At which biaxial strain in the (001) plane does ScInN2 (P-4m2) have a density of 5.257 g/cm³, within 0.005 g/cm³? Calculations with PBEsol in GPAW provide the answer. The calculations can only be run at the following settings: -2, -1, 0, +1 and +2 %.

Our first run is at 0 %. It gives 5.282 g/cm³.

As stretching a crystal usually lowers its density, and the present value is too high, the search moves towards +2 %. With this setting we obtain 5.241 g/cm³.

A straight line through the last two runs reaches the target at about +1.2 %. The nearest setting available is +1 %, which gives 5.258 g/cm³.

This is within the tolerance of the target, so the search ends here.